Going through crystals that contain tantalum to match a Debye temperature

Which of 12 crystals that contain tantalum has a Debye temperature of 441 K, within 20 K? To find out, we run SevenNet-0 calculations in SevenNet, one candidate per run.

So we start from what earlier calculations give for the volume per atom of each candidate:

| candidate | structure | volume per atom (Å³) |
|---|---|---|
| TaAl12 | Im-3 | 16.9 |
| TaV2MoO8 | Cmmm | 11.3 |
| TaW2Mo | Heusler | 16.6 |
| K2TaNbO6 | P4/mmm | 13.2 |
| TiTaW2 | Heusler | 16.5 |
| TiTa7 | P2/m | 18.2 |
| Ti3Ta3Si2C4 | P3m1 | 12.6 |
| LuTaO4 | C2/m | 15.0 |
| Ta3Al3C5 | P6_3/mmc | 11.5 |
| TiTaSiC | R3m | 13.4 |
| YTaO4 | I4_1md | 13.6 |
| Na2TaNbO6 | P4/mmm | 12.8 |

So for crystals that contain tantalum, earlier results say the volume per atom and the Debye temperature mostly move in opposite directions. A larger volume per atom tends to mean a lower Debye temperature, and we pick on that basis. Starting with Ta3Al3C5, we get a Debye temperature of 487 K. The value is too high. A crystal with a larger volume per atom is taken next, Ti3Ta3Si2C4 (12.6 Å³), and gives 447 K. So the search is over, since this crystal is the one being looked for.